SiC (zinc blende) and thickness of a hydrogen-capped film with (110) faces: a step-by-step search for a wanted ionisation energy

This search asks which thickness of a hydrogen-capped film with (110) faces gives SiC (zinc blende) an ionisation energy of 5.765 eV, with a tolerance of 0.004 eV. The answer comes from a series of calculations with HSE06 in VASP. For these calculations we started from crystal structures that had been relaxed with PBEsol. Only 6.2, 7.7, 9.2 and 10.8 Å are available as settings for the runs, and any answer must be chosen from among them.

To get started, we calculate at 10.8 Å and obtain 5.730 eV.

Since the first run sat at the edge of the available settings and its value was too low, all remaining candidates lie on one side. Of these, 7.7 Å comes next, and it gives 5.767 eV. The result lies within the tolerance, which means the search is finished. Reaching 5.765 eV took two runs.